Candidates among crystals that contain indium for a chosen minimum direct gap

Which of 9 crystals that contain indium has a minimum direct gap of 0.88 eV, to within 0.03 eV? Each candidate is calculated in turn with r2SCAN+rVV10 in VASP. The geometries come from an earlier relaxation with r2SCAN+D3(BJ).

The table below gives the known mean atomic mass of every candidate.

```
candidate    structure  mean atomic mass (u)
Ga5InTe6            Cm                 102.4
Ga5InSe6            Cm                  78.1
In2Te3          Cmc2_1                 122.5
Ga3In3TeSe5         Cm                  89.7
Ga2In4TeSe5         Cm                  93.4
In2O3           Cmc2_1                  55.5
InS              P-6m2                  73.4
In2S3           Cmc2_1                  65.2
In8Te4Se3S        P3m1                 106.1
```

Candidates are picked using a trend seen in earlier results for crystals that contain indium, where a higher mean atomic mass mostly goes with a smaller minimum direct gap.

Starting with In2S3, the result is 1.83 eV.

The result exceeds the target, so a crystal with a higher mean atomic mass is needed. In8Te4Se3S, with 106.1 u, gives 0.38 eV.

A linear estimate from the last two results points to a mean atomic mass of roughly 92.0 u. The closest remaining candidate is Ga2In4TeSe5, at 93.4 u, which gives 0.70 eV.

Drawing a straight line through the two latest results gives a mean atomic mass of about 86.3 u. Ga3In3TeSe5, with 89.7 u, is the nearest of those remaining and gives 0.95 eV.

Search closed after four runs. On the evidence gathered, the wanted mean atomic mass should lie between 89.7 u and 93.4 u. None of the candidates not yet calculated falls in that window. Of those calculated, Ga3In3TeSe5 came nearest, at 0.95 eV.